The question is which biaxial strain in the (001) plane gives Si2GeSn (P-4m2) a strain normal to the plane of 2.480 %, with a tolerance of 0.200 %. GFN1-xTB calculations in tblite settle it. The choice is limited to -2, -1, +1 and +2 %, since calculations are possible at these settings and at no others.

First, +2 %: the run gives -2.439 %. It is known that a crystal that is stretched in a plane usually gets thinner across it. Because the current value is too low, the next run used +1 % and obtained -1.228 %.

A straight line through the last two runs reaches the target at about -2.1 %. The nearest available setting, -2 %, gives 2.397 %. Since the result is within the tolerance, the search ends.